Calculations with r2SCAN+D3(BJ)-ATM, run in the unnamed code, can tell us at which pressure the lattice parameter c of ZrTi2VSi4 (Pmmm) comes to 7.505 Å, within a tolerance of 0.003 Å. Only the following settings can be computed: 0, 3, 6 and 12 GPa.

We begin at 0 GPa, which gives 7.572 Å. It is known that pressure usually shortens the lattice parameters. Because the result obtained so far is too high, the next run uses 3 GPa, and it yields 7.551 Å. Following a straight line through the latest two runs leads to roughly 9.6 GPa. At 12 GPa, the closest setting, the value is 7.503 Å. That result lies within the tolerance, and the search ends here, after three runs.